### Effect of biaxial strain in the (001) plane on the strain normal to the plane of Cr2WMoN4 (Pmm2)

Calculations with SevenNet-0, performed in SevenNet 0.13.0, are used to determine the biaxial strain in the (001) plane at which Cr2WMoN4 (Pmm2) attains a strain normal to the plane of 1.4 %, within 0.1 %. No settings other than -1.5, -0.75, +0.75 and +1.5 % are accessible to calculation.

The initial run is made at +0.75 % and gives -0.6 %. At this stage the result was too low. It is known that a crystal that is stretched in a plane usually gets thinner across it. Accordingly, the search moved to -0.75 %, where the calculated value was 0.7 %. A linear estimate from the last two runs places the target near -1.56 %. The closest available setting is -1.5 %, which gives 1.4 %. This result lies within the tolerance, and the search ended.

All calculations described above are summarized below in chronological order.

```
strain (%)	normal strain (%)
0.75	-0.6
-0.75	0.7
-1.5	1.4
```